At what share of As replaced by Sb does the formation energy of Al3As2P (Cm) come to -0.355 eV/atom, within 0.010 eV/atom? To find out, we ran PBE calculations in CP2K 2026.2 at several settings. The calculations can only be carried out at 0, 25, 50, 75 and 100 %, so the answer has to come from among these settings.

A first run at 50 % comes out at -0.404 eV/atom.

Because the result is too low and the trend is not yet known, a second calculation follows at 25 %, with -0.475 eV/atom.

Drawing a straight line through the last two results puts the target near 67 %, so we run at 75 %, the closest setting available, and get -0.352 eV/atom.

The result is within the tolerance, which completes the search after three runs.